The task is to find the share of Mg replaced by Zn that gives MgO (rock salt) a lattice parameter a of 4.262 Å. The result may differ from the target by 0.005 Å. Each run uses PBE in VASP 6.6.1. The only settings that can be computed are 0, 25, 50, 75 and 100 %.

The first setting tried is 0 %. The calculation gives 4.247 Å.
The first run was made at a setting at one end of the range, and its value was too low, so only settings on one side remain. The next run therefore uses 25 %, which gives 4.273 Å.
The settings 0 % and 25 % are neighbours. The target of 4.262 Å lies between their results. Neither result is within the tolerance. The closer one comes from 25 %, with 4.273 Å. A straight line between the two results reaches the target at about 14 %.